So, for InTe (single layer), we're looking for the biaxial strain in its plane where the film height comes out at 5.47 Å, within 0.01 Å. Each run is an LDA calculation in CP2K. Here the choice is fixed in advance: a run is possible at -2, -1, 0, +1 and +2 % and at no other setting.

Starting with +2 %, the result is 5.43 Å. Because the first run used an extreme setting and undershot, every remaining candidate lies on the same side. Next up is 0 %, and it comes out at 5.52 Å.

A linear estimate from the last two runs points to about +1.1 %. Taking the nearest available setting, +1 %, we get 5.47 Å. Here the result is inside the tolerance, and the search is done after three runs.